Which pressure puts the lattice parameter a of GaAgSO (P3m1) at 3.259 Å, within 0.006 Å? Calculations with PBEsol in VASP settle it. Runs are only available at 0, 2.5, 5 and 7.5 GPa.

Starting at 0 GPa: 3.350 Å.

So far the result is too high. Because pressure usually shortens the lattice parameters, the setting moves to 5 GPa, which gives 3.260 Å. This is within the tolerance, and the search is done.